# Finding the thickness of a film with (11-20) faces that gives Zn2Cd2SeS3 (R3m) a chosen minimum direct gap

The target is a minimum direct gap of 1.88 eV for Zn2Cd2SeS3 (R3m), within 0.03 eV, and the variable to adjust is the thickness of a film with (11-20) faces. Each run was a calculation with PBEsol in the unnamed plane-wave code. The calculations were limited to the settings 4, 6, 8 and 10 Å. Any answer therefore refers to one of these values rather than to a point in between.

I started at 8 Å, which gives 1.80 eV. Since this is too low and a single run gives no direction, a second run followed at 10 Å, giving 1.68 eV. The change was in the wrong direction, so the next setting was 6 Å, on the other side. The result is 1.87 eV. This lies close enough to the target of 1.88 eV, and the search was therefore stopped after three runs.

All the calculations mentioned so far are collected in the table below, in chronological order.

| thickness (Å) | minimum direct gap (eV) |
|---|---|
| 8 | 1.80 |
| 10 | 1.68 |
| 6 | 1.87 |